We want the mean nearest-neighbour distance of Ba2YCu3O7 (Pmmm) to be 2.079 Å, within 0.001 Å, and vary the biaxial strain in the (001) plane to get there. The calculations use PBEsol in the unnamed code. Only the following settings can be run: -1, -0.5, 0, +0.5 and +1 %.

We start at +0.5 % and obtain 2.073 Å. Current value: too low. Because stretching a crystal usually moves its atoms apart, the search moves toward +1 %. Result: 2.079 Å. Since this lies within the tolerance, the setting is accepted and the search ends.